Which of the crystals that contain silicon has the wanted minimum direct gap

Among 13 crystals that contain silicon, which has a minimum direct gap of 1.15 eV? We accept a deviation of 0.20 eV. The minimum direct gap comes from r2SCAN calculations in VASP, one candidate at a time. The structures were relaxed beforehand with LDA.

The mean atomic mass of every candidate is known in advance. It is listed below.

| candidate | mean atomic mass (u) |
|---|---|
| Mg2SiGeN4 (Pc) | 25.7 |
| HfSiGeSnO8 (I-4m2) | 43.8 |
| SiPbF6 (R-3) | 43.7 |
| Si3SnO8 (Cmmm) | 27.6 |
| Si3N4 (P6_3/m) | 20.0 |
| ZrSiO4 (Cmmm) | 30.6 |
| TiSi4C5 (R3m) | 22.0 |
| HfTiSiGeO8 (I-4m2) | 37.9 |
| SiO2 (P6_222) | 20.0 |
| SiGe5N8 (I-4) | 35.9 |
| MgSiN2 (Pna2_1) | 20.1 |
| Zn4Si3GeSb8 (P-4) | 87.0 |
| SiO2 (P4_32_12) | 20.0 |

A guide for crystals that contain silicon: when the mean atomic mass is higher, the minimum direct gap is mostly smaller. Earlier results show this.

1. Starting with MgSiN2, we obtain 5.36 eV.
2. We need to come down, so we choose HfSiGeSnO8, whose mean atomic mass is higher, at 43.8 u. This gives 3.25 eV.
3. The value is too high. Next comes Zn4Si3GeSb8, whose mean atomic mass is higher, at 87.0 u. It gives 0.56 eV.

No crystal was found. Judging by the results and the search rule, the wanted mean atomic mass lies between 43.8 u and 87.0 u. Every untried candidate falls outside this window. The nearest value came from Zn4Si3GeSb8, with 0.56 eV.